We searched for the strain along [0001] under uniaxial stress at which Ta2N (CdI2 type) had a density of 15.84 g/cm³, allowing a deviation of 0.01 g/cm³. All runs used PBEsol in VASP. We restricted ourselves to -3.6, -2.4, -1.2 and 0 %, because no calculations could be carried out at any other setting.

We started at -1.2 % and got 15.78 g/cm³. We were too low at this stage. Since stretching a crystal usually lowers its density, we moved to -2.4 %, on the side that should correct this. That run gave 15.83 g/cm³. This met the target of 15.84 g/cm³ within the tolerance, so we stopped.